We search 11 crystals of space group C2/m for one with a bulk modulus of 46 GPa, within 9 GPa. Each candidate is calculated separately with PET-MAD-S 1.6 in UPET 0.3.1. Here is the volume per atom of each candidate, taken from earlier calculations.

| candidate | volume per atom (Å³) |
|---|---|
| Ti2NbVN4 | 9.61 |
| ZrTaN2 | 11.25 |
| ZrHf5C6 | 12.61 |
| Hg8Te4Se3S | 25.80 |
| Sc4GaN5 | 10.95 |
| Zr2Ti3N5 | 10.68 |
| HfSi2GeO8 | 9.30 |
| Na3ClF2 | 15.43 |
| Zr4Nb3N7 | 11.64 |
| CuAu2Pt3 | 15.43 |
| Ag3SbTe4 | 27.18 |

We use a trend from earlier results for crystals of space group C2/m: where the volume per atom is larger, the bulk modulus is mostly lower.

The search begins with CuAu2Pt3. The result is 188 GPa. Since the result is too high, the next candidate has a larger volume per atom: Hg8Te4Se3S, at 25.80 Å³, giving 57 GPa. From the last two results, a straight line gives about 26.67 Å³ for the volume per atom. We take Ag3SbTe4 (27.18 Å³) and get 42 GPa. The result meets the target of 46 GPa, so this is our crystal.